Target density for Cr2MoO9 (P4/mmm): search over pressure

At which pressure does the density of Cr2MoO9 (P4/mmm) reach 3.90 g/cm³, within 0.01 g/cm³? We answer this with AM05 calculations in SIESTA. The setting can take the values 0, 2.5, 5 and 10 GPa, and runs at intermediate settings are not possible.

We start at 0 GPa and obtain 3.87 g/cm³.

Setting 2.5 GPa is tried next and gives 3.91 g/cm³. The choice follows from the last result being too low, since pressure raises the density. That meets the target of 3.90 g/cm³ within the tolerance. The search ends after two runs.